At which share of Ga replaced by Sc does the maximum zone-centre vibration frequency of ZnGa2O4 (spinel) reach 662.73 cm⁻¹, within 2.00 cm⁻¹? We answer this with MACE-MPA-0+D3(BJ) calculations in MACE. The calculations can be set up for the following settings and no others: 0, 25, 50, 75 and 100 %.

We start at 100 % and obtain 618.83 cm⁻¹. The first result, taken at an end of the range, was too low. This leaves only one direction open. Running with 50 % gives 640.59 cm⁻¹. The step helped but was too small. At 25 % the result is 649.93 cm⁻¹. The last step went the right way but not far enough. The next run, at 0 %, gives 661.80 cm⁻¹. This falls within the tolerance. The search is complete after four runs.